Which of 10 crystals of space group R-3m has a Debye temperature of 590.6 K, within 10.0 K? The Debye temperature is calculated with PET-OMat-S in UPET 0.3.1, one candidate at a time.

From earlier calculations, the candidates have the following mean nearest-neighbour distances:

| candidate | mean nearest-neighbour distance (Å) |
|---|---|
| LiGaS2 | 2.5244 |
| Co3RuSi8 | 2.3191 |
| AlCuO2 | 1.8912 |
| Li4BrCl3 | 2.6080 |
| GaAlN2 | 2.0693 |
| CoNiRu2 | 2.5735 |
| CuPdO2 | 1.9662 |
| Ta2CrC2 | 2.1329 |
| Lu2BiSb | 3.0717 |
| Zr2Hf2VN5 | 2.2268 |

Earlier results for crystals of space group R-3m show that a larger mean nearest-neighbour distance mostly goes with a lower Debye temperature. This guides the choice.

For CuPdO2, the first candidate, the Debye temperature comes out as 346.3 K. Too low, so the search moves to a smaller mean nearest-neighbour distance and takes AlCuO2 (1.8912 Å), which yields 592.4 K. That matches the target of 590.6 K, so this is the crystal sought. The search ends after two runs.